**Screening of crystals of space group I4mm for a chosen maximum zone-centre phonon frequency without LO shift**

To find which of 9 crystals of space group I4mm has a maximum zone-centre phonon frequency without LO shift of 1134.1 cm⁻¹ within 20.0 cm⁻¹, I calculated the candidates one by one using SevenNet at the SevenNet-0 level. For each candidate, the volume per atom was already available from earlier calculations. These values are as follows.

| candidate | volume per atom (Å³) |
|---|---|
| KCo2SbAs | 21.66 |
| GaInBN3 | 10.38 |
| TiNbPb2O6 | 13.32 |
| KYZn6P5 | 19.98 |
| CeZnCuO4 | 12.44 |
| SrTi2PbO6 | 12.95 |
| LaMgAlO4 | 12.52 |
| CeCdCuO4 | 12.85 |
| BaLaAlO4 | 13.93 |

Earlier results for crystals of space group I4mm show that those with a larger volume per atom mostly have a lower maximum zone-centre phonon frequency without LO shift, and I used this to guide the choice.

I began with CeCdCuO4, which gave 464.2 cm⁻¹. The value was too low. GaInBN3 has a smaller volume per atom (10.38 Å³) and gave 1141.7 cm⁻¹. The calculation for GaInBN3 gave 1141.7 cm⁻¹, which meets the target of 1134.1 cm⁻¹.